Calculations with MACE-MPA-0 in MACE 0.3.16 search 11 crystals of space group R3m that contain nitrogen for an elastic constant C13 of 140.57 GPa, within 5.00 GPa, one candidate at a time.

For each candidate, earlier calculations already provide the formation energy. The following table summarises these values.

```
candidate   formation energy (eV/atom)
Ga5P4N                         −0.3213
Al5P4N                         −0.6216
InBN2                           0.1379
Zr2Hf2N3                       −1.5171
B5P4N                          −0.2920
Zr4N3                          −1.4938
Al5As2P2N                      −0.5273
Ti3Nb2C2N3                     −1.1729
Zr3Ti4N7                       −1.7180
Sc3AlInN5                      −1.3143
AlIn3SbN3                       0.0181
```

Earlier results for crystals of space group R3m that contain nitrogen show that those with a higher formation energy mostly have a lower elastic constant C13, and this guides the choice of the next candidate. First in line is Al5P4N, with a calculated elastic constant C13 of 63.78 GPa. Since the value is too low, the search moves to Zr3Ti4N7, whose formation energy is lower at −1.7180 eV/atom. Its result is 177.96 GPa. From the last two results, a linear estimate places the target at a formation energy of about −1.3590 eV/atom. We choose Sc3AlInN5, whose formation energy of −1.3143 eV/atom is nearest, and obtain 91.69 GPa. The linear estimate from the two latest results points to a formation energy near −1.5430 eV/atom. The closest remaining candidate is Zr2Hf2N3, at −1.5171 eV/atom, which yields 137.39 GPa. This meets the target of 140.57 GPa, so this crystal is the one sought.